The share of Ge replaced by Si at which GePbCl6 (P312) attains a density of 3.084 g/cm³, within 0.010 g/cm³, is sought through calculations with MACE-MPA-0+D3(BJ) in MACE 0.3.16. The computed data cover only the settings 0, 33.3, 66.7 and 100 %.

The first run, at 100 %, gives 3.036 g/cm³. Since the result at the extreme setting was already too low, the search continues on the one remaining side with 33.3 %, which gives 3.156 g/cm³. A straight line through the last two runs reaches the target at about 73 %, and the nearest available setting, 66.7 %, gives 3.081 g/cm³. This meets the target within the tolerance and concludes the search.